**Setting the density of Cu3Au (Cu3Au type) by adjusting the pressure**

Question: at which pressure does the density of Cu3Au (Cu3Au type) reach 16.2 g/cm³, within 0.2 g/cm³? Calculations with PBE in the unnamed plane-wave code answer it. We can run at -2, -1, 0, 3, 7, 15, 30, 50, 75 and 100 GPa only.

First run at 0 GPa: 11.9 g/cm³. Pressure raises the density. With the current value too low, the next setting is 7 GPa, which yields 12.4 g/cm³. A straight line through the two latest runs hits the target at about 60.2 GPa. At 50 GPa, the nearest available setting, the result is 14.6 g/cm³.

From the last two runs, a straight line points to about 81.3 GPa. Running at the nearest setting, 75 GPa, gives 15.5 g/cm³. The linear estimate from the last two runs is about 94.4 GPa, so the next run is at 100 GPa, the nearest setting: 16.3 g/cm³. With this result inside the tolerance, the search is complete.